Which of 12 nitrogen-doped crystals that contain oxygen has a gap between filled and empty levels of 1.600 eV, within 0.070 eV? The gap between filled and empty levels is calculated for one candidate at a time, with r2SCAN in VASP. The following table gives the change in volume per atom of each candidate. All values come from earlier calculations.

```
candidate   crystal structure                     defect  change in volume (%)
YScO3                     R32  N-doped, cell of 30 atoms                   0.8
WO3                 ReO3 type  N-doped, cell of 32 atoms                   0.6
Ba2SrSn3O9              P-3m1  N-doped, cell of 30 atoms                   0.8
Sr2ZrTiO6                I4/m  N-doped, cell of 30 atoms                   0.7
KLaTi2O6               P4/mmm  N-doped, cell of 40 atoms                   0.6
ZnCdO2                   P3m1  N-doped, cell of 32 atoms                  -0.1
LiBO2                  P2_1/c  N-doped, cell of 32 atoms                   1.8
Sr2PdO3                  Immm  N-doped, cell of 30 atoms                   0.6
Al6O                     R-3m  N-doped, cell of 28 atoms                   0.5
NaLaZr2O6                Imm2  N-doped, cell of 30 atoms                   0.8
GeSn3O8                  Immm  N-doped, cell of 24 atoms                   0.9
CsO                      Immm  N-doped, cell of 32 atoms                   0.8
```

Among nitrogen-doped crystals that contain oxygen, a larger change in volume per atom mostly goes with a larger gap between filled and empty levels. This is known from earlier results. The search uses it to pick candidates. The first candidate is N-doped KLaTi2O6. Its gap between filled and empty levels comes out as 0.000 eV. The value is too low, so the search moves to a larger change in volume per atom. N-doped LiBO2 has 1.8 %, and its result is 2.335 eV. Too high. So the next pick has a smaller change in volume per atom. N-doped GeSn3O8, with 0.9 %, gives 1.643 eV. The target was 1.600 eV. This crystal meets it. No further candidates are needed.